## Biaxial strain in the (100) plane needed for NbAlRu2 (P4/mmm) to reach a target mean nearest-neighbour distance

The task was to find the biaxial strain in the (100) plane at which the mean nearest-neighbour distance of NbAlRu2 (P4/mmm) reached 2.6437 Å, within 0.0009 Å. This was determined with r2SCAN calculations in GPAW. The available runs covered -1.5, -1, -0.5 and 0 %, and nothing in between or beyond.

The search started at 0 %, which gave 2.6610 Å. The last result was too high. The next setting, -0.5 %, was chosen on the side indicated by the fact that stretching a crystal usually moves its atoms apart. It gave 2.6551 Å. A linear estimate from the last two results put the target at about -1.47 %. The run was made at -1.5 %, the closest setting, and gave 2.6439 Å. This satisfied the target value, 2.6437 Å, within the tolerance. The search was stopped after three runs.